At which biaxial strain in the (001) plane does the density of SiGe3Sn2N8 (Pm) come to 5.257 g/cm³, within 0.010 g/cm³? Calculations with PBE in VASP 6.6.1 are used to answer this. The available settings are limited to -1, 0, +1 and +2 %.

At 0 %, the first calculation gives 5.189 g/cm³.

The next run uses -1 % and gives 5.260 g/cm³. It was chosen because the value so far is too low and stretching a crystal usually lowers its density.

This is within the tolerance, and the search ends here.